## A search of sheets that contain selenium for a target effective electron mass

This section shows how to search a set of 8 sheets that contain selenium for an effective electron mass of 0.372 mₑ, within 0.010 mₑ. The effective electron mass of each candidate is calculated in turn with PBEsol+D3(BJ) in GPAW. These calculations start from crystal structures that had been relaxed with r2SCAN+D3(BJ). We start from earlier calculations, which provide the minimum direct gap of each candidate. The following table summarizes them.

| candidate | form | minimum direct gap (eV) |
|---|---|---|
| InSe | single layer | 1.6 |
| SnSe2 | 4 layers | 0.9 |
| GaSb3Te2SeS3 | single layer | 0.6 |
| GaSe | 3 layers | 1.3 |
| Bi2Se3 | 2 layers | 0.6 |
| SiSeS | single layer | 1.5 |
| GeAsSe | 2 layers | 1.8 |
| AlSe | 4 layers | 2.0 |

It helps to know a trend seen in earlier results for sheets that contain selenium: a larger minimum direct gap usually comes with a larger effective electron mass. We rely on this trend when picking candidates.

A first calculation is made for GaSb3Te2SeS3. The result is 0.304 mₑ. This is too low, so we next choose a crystal with a larger minimum direct gap: SnSe2, whose minimum direct gap is 0.9 eV. It gives 0.308 mₑ. Because this is too low, the next run is for GaSe, a crystal with a larger minimum direct gap (1.3 eV). It yields 0.130 mₑ. The result for GaSe has moved away from the target, contrary to the rule of thumb. This shows that the minimum direct gap is not the only factor that matters. Since the value is too low, the next candidate should have a larger minimum direct gap. We take AlSe (2.0 eV) and find 0.368 mₑ. With this result we have found the crystal we were looking for, and no further candidates need to be examined.